## Finding a crystal with a given mean nearest-neighbour distance among crystals of space group P-1

Which of 15 crystals of space group P-1 has a mean nearest-neighbour distance of 2.433 Å, within 0.070 Å? We calculate the mean nearest-neighbour distance for one candidate at a time, with r2SCAN+D3(BJ) in VASP. We already know the mean atomic mass for each candidate:

| candidate | mean atomic mass (u) |
|---|---|
| Sb2Te2Se | 115.5 |
| Sn2SeS3 | 68.8 |
| In2Ge4O11 | 40.9 |
| Al2Ge4O11 | 30.6 |
| NbS2Br2 | 63.4 |
| PBr2 | 63.6 |
| H10C15O2 | 8.2 |
| As3H5O10 | 21.7 |
| HfSnCl8 | 58.1 |
| H5C5N3O | 8.8 |
| CuGeH12N2O6 | 12.4 |
| H3C4S2NO | 13.2 |
| Hf3Se2S4 | 91.3 |
| Bi6Te3Se4S2 | 134.4 |
| As2PH5O10 | 19.2 |

Among crystals of space group P-1, a higher mean atomic mass mostly goes with a larger mean nearest-neighbour distance, as earlier results show. This guides our next pick.

The first candidate is H10C15O2. Its mean nearest-neighbour distance comes out as 1.150 Å. This is too low. So we pick a crystal with a higher mean atomic mass: Hf3Se2S4, with 91.3 u. It gives 2.559 Å. A straight line through the last two results puts the target at a mean atomic mass of about 83.9 u. Sn2SeS3 comes nearest among those left, with 68.8 u. It gives 2.592 Å. The rule of thumb fails for Sn2SeS3. Its value moves the wrong way. The mean atomic mass explains only part of the trend. The search continues. We need a lower value, so we move to a lower mean atomic mass. HfSnCl8 has 58.1 u and gives 2.380 Å. That matches the target of 2.433 Å, and we stop here after four runs.